This memo sets out a search for the share of P replaced by As giving MoP (WC type) a mean nearest-neighbour distance of 2.46 Å within 0.01 Å, using PBEsol calculations in VASP. Runs are limited to 0, 33.3, 66.7 and 100 %, and no intermediate settings are available.

Starting at 66.7 %, the value obtained is 2.49 Å.

That is too high. To establish the direction, a second run at 33.3 % was made, giving 2.46 Å. This meets the target of 2.46 Å within tolerance. The search is complete after two runs.